**Finding the pressure that gives BaSn2PbO6 (Pmm2) a chosen volume per atom**

We look for the pressure at which the volume per atom of BaSn2PbO6 (Pmm2) reaches 13.2 Å³ within 0.1 Å³, and answer this with PBE+D3(BJ) calculations in SIESTA 5.4.2. The available settings are 0, 4, 8 and 16 GPa, and no others.

We start at 0 GPa and obtain 14.5 Å³. The current result is too high. It is known that pressure lowers the volume per atom. The search accordingly steps to 8 GPa, where the value becomes 13.7 Å³. A linear estimate from the last two runs places the target near 13.0 GPa. We run at 16 GPa, the closest setting available, and obtain 13.2 Å³. The result meets the target within the tolerance, and the search stops after three runs.